## Density of crystals that contain tantalum: locating a target value

Search among 15 crystals that contain tantalum for a density of 7.5 g/cm³, within 0.2 g/cm³. Each candidate is calculated separately with PBE, using SIESTA 5.4.2. The following table lists the mean atomic mass of the candidates, which is known beforehand.

```
candidate      structure  mean atomic mass (u)
TaZn2        cubic Laves                   104
Ti4Ta2CN           P-3m1                    72
TiTa2VO8            P2/m                    49
TaMoN             P4/nmm                    97
Ta2V3Mo3            Pmm2                   100
Ta3Nb4N7            C2/m                    72
TaNb2VAs2P2         Pmm2                    79
LaTaPb2O6           Amm2                    83
TaNbCN            P4/mmm                    75
TaNO              P2_1/c                    70
YTaO4               P2/c                    56
LaScTa2O8             P2                    56
TaNbN2             P-3m1                    75
TaAl3             I4/mmm                    65
TaVCN                 Cm                    64
```

Within crystals that contain tantalum, earlier results show that candidates with a higher mean atomic mass mostly have a higher density. The next candidate is chosen accordingly.

We start with TaNbN2. The result is 11.6 g/cm³.

To lower the result, TiTa2VO8 is taken next, with a lower mean atomic mass of 49 u. It gives 7.2 g/cm³.

The last result is too low, so the next candidate has a higher mean atomic mass: YTaO4, with 56 u. It gives 7.4 g/cm³.

The tolerance is met, and the search ends with this crystal.